Selecting from films that contain lithium by ionisation energy

Which of 11 films that contain lithium has an ionisation energy of 6.071 eV, within 0.100 eV? The ionisation energy is calculated with HSE06@PBE in GPAW, one candidate at a time. Before these calculations, all structures had been relaxed with r2SCAN.

Earlier calculations supply the band gap for all candidates, which are listed here.

| candidate | crystal structure | film | band gap (eV) |
|---|---|---|---|
| Li2Se(110) | antifluorite | 17.0 Å | 3.94 |
| Li2S(110) | antifluorite | 10.1 Å | 4.40 |
| LiNbO3(11-20) | R3c | 10.3 Å | 5.12 |
| LiInSe2(010) | Pna2_1 | 12.6 Å | 2.72 |
| LiBr(001) | rock salt | 16.5 Å | 5.99 |
| CaLiN(010) | Pnma | 5.4 Å | 1.49 |
| Na5LiC6(010) | Imm2 | 6.1 Å | 4.59 |
| Li3Al2GaO6(010) | C2/m | 8.5 Å | 5.12 |
| NaLiSiH6(110) | F-43m | 7.5 Å | 2.73 |
| Li9Bi2Sb(001) | Immm | 14.0 Å | 1.28 |
| LiMgAs(110) | half-Heusler | 4.4 Å | 2.27 |

Earlier results for films that contain lithium show that those with a larger band gap mostly have a higher ionisation energy, and this guides the choice. The first calculation, for NaLiSiH6(110), gives 5.288 eV. That lies below the target. Choosing a larger band gap leads to Li2S(110), at 4.40 eV, which gives 6.116 eV. This crystal meets the target within the tolerance, which ends the search.